For Si3Ge (Pmn2_1), the maximum zone-centre phonon frequency without LO shift depends on the biaxial strain in the (010) plane. The aim is to find the setting that gives 510.68 cm⁻¹ within a tolerance of 2.00 cm⁻¹, and Tersoff calculations in LAMMPS are used for this. It is assumed that runs are possible at -1.5, 0, +1.5 and +3 % and at no other settings.

First, the calculation is carried out at 0 %. The result is 524.37 cm⁻¹. This is too high, and from a single run the direction of the next step cannot be known. A second run is therefore made at +3 %, giving 502.54 cm⁻¹.

The linear estimate from the last two runs is about +1.9 %. Since +1.5 % is the nearest available setting, it is chosen, and it gives 511.78 cm⁻¹. The target of 510.68 cm⁻¹ is thus met within the tolerance, and the search is complete after three runs.